The goal is a crystal with a band gap of 2.5 eV, within 0.1 eV. The candidates are 12 crystals of space group Cm that contain sulfur. We compute them one after another with HSE06@PBE in GPAW. All structures had been relaxed with r2SCAN before these calculations. The following table gives the known mean atomic mass for all candidates.

| candidate | mean atomic mass (u) |
|---|---|
| MgCd5SeS5 | 68.8 |
| Tl3AsSe2S | 125.4 |
| ZnCd3TeSe2S | 90.0 |
| CaMg2ZnCd2S6 | 47.6 |
| Cd2Bi2S4IBr | 97.8 |
| Cd6Te3Se2S | 103.9 |
| Cd4TeS3 | 84.2 |
| Cd3Te2S | 104.1 |
| Mg6Se5S | 47.7 |
| Mg2ZnCd2Se2S3 | 59.3 |
| Ge2Bi2S5 | 80.4 |
| In4Te5S | 112.9 |

In earlier results for crystals of space group Cm that contain sulfur, a higher mean atomic mass usually accompanies a smaller band gap. Candidates are chosen with this in mind.

We compute Cd4TeS3 first and obtain 1.2 eV. The value lies below the target, so we move to a lower mean atomic mass. CaMg2ZnCd2S6 has 47.6 u and gives 3.1 eV. The last two results define a straight line. It meets the target at a mean atomic mass of roughly 59.2 u. We take Mg2ZnCd2Se2S3 (59.3 u), the nearest candidate left, and obtain 2.4 eV. The target, 2.5 eV, is thus met by this crystal. In total the search took three runs.